Here the task was to find, among 10 films that contain tellurium, a crystal with an ionisation energy of 4.62 eV (tolerance 0.05 eV). We worked through them one by one with PBEsol calculations in VASP.

Here is the band gap for each candidate, as known from earlier calculations.

```
candidate          crystal structure    film  band gap (eV)
CdHg2Te3(010)                   Imm2  13.8 Å          0.563
Ge4SnTe2S3(11-20)                R3m   6.0 Å          0.495
AlAgTe2(11-20)                  P3m1   6.6 Å          0.511
Cd5Te3Se2(100)                 I-4m2   4.5 Å          1.746
MgCdTeS(11-20)                  P3m1   4.3 Å          2.664
Mg5TeS4(11-20)                  R-3m   7.5 Å          1.084
Ge2SnTe3(010)                     Cm   6.4 Å          0.480
GeSn4Te2S3(010)                  R3m   4.2 Å          1.108
MgTe(11-20)                 wurtzite  11.4 Å          2.622
MgHgTe2(11-20)                   R3m   9.2 Å          1.299
```

Earlier work on films that contain tellurium had shown that a larger band gap mostly meant a higher ionisation energy, so we chose accordingly. We picked Mg5TeS4(11-20) to start with, and it came out at 4.68 eV. With the result above the target, we chose CdHg2Te3(010), which had a smaller band gap at 0.563 eV, and got 5.03 eV. This time the rule of thumb failed. CdHg2Te3(010) took us further from the target, so the band gap was not all that counted. We kept going. With the result above the target, we chose Ge2SnTe3(010), which had a smaller band gap at 0.480 eV, and got 4.64 eV. That result met the target, and we were done after three runs.